## Number of layers as a control parameter for the minimum direct gap of CdCl2 (R-3m)

At which number of layers does the minimum direct gap of CdCl2 (R-3m) reach 4.957 eV, within 0.020 eV? This section answers the question with HSE06@PBE calculations in GPAW. All calculations start from structures relaxed beforehand with PBE+D3(BJ). Calculations are available only at 1, 2, 3 and 5 layers.

The search starts at 2 layers, where the result is 5.030 eV. A value above the target after one run leaves the direction open, so the next run is placed at 3 layers. The result is 4.943 eV. The result is close enough to 4.957 eV to lie within the tolerance, so the search stops here.